To find the thickness of a film with (001) faces that brings the ionisation energy of La2SO6 (C2/c) to 4.779 eV (tolerance 0.020 eV), we ran a series of PBE calculations in SIESTA. For the geometries, we relied on an earlier relaxation with PBEsol. Within this study, runs can be made at 4, 7.9, 11.9 and 15.9 Å and at no other setting.

A first calculation at 11.9 Å results in 4.731 eV.

The value falls short of the target, and with a single run the direction is unknown. At 7.9 Å, a second calculation gives 4.787 eV. The result agrees with the target of 4.779 eV within the tolerance, so the search stopped here.